We search 16 crystals of three elements for a minimum direct gap of 4.715 eV, allowing 0.100 eV. One candidate at a time is calculated with PBE in FLEUR.

The mean atomic mass of each candidate is already known and is listed below.

| candidate | structure | mean atomic mass (u) |
|---|---|---|
| GaAgO2 | P6_3/mmc | 52 |
| ScAlO3 | Pnma | 24 |
| Ag2HBr | P4/nmm | 74 |
| LiBiO3 | R-3 | 53 |
| Na3ClO | Pm-3m | 24 |
| Al4As3P | P-43m | 45 |
| SrZrO3 | Imma | 45 |
| LiNbO3 | R3c | 30 |
| Sr2SO | R-3m | 56 |
| HfTiS4 | Pc | 59 |
| Lu2InN3 | Immm | 84 |
| Al3SbAs2 | Imm2 | 59 |
| Sr2PdO3 | Immm | 55 |
| SrSnO3 | Pnma | 51 |
| Mg2SeS | P-4m2 | 40 |
| CuScO2 | R-3m | 35 |

Guide for the search: in earlier results for crystals of three elements, a higher mean atomic mass mostly came with a smaller minimum direct gap.

For the first candidate, Ag2HBr, the result is 1.253 eV. The result is too low. With a lower mean atomic mass of 24 u, ScAlO3 is next and gives 4.741 eV. Its value matches the target of 4.715 eV within the tolerance, so this is the crystal we were looking for.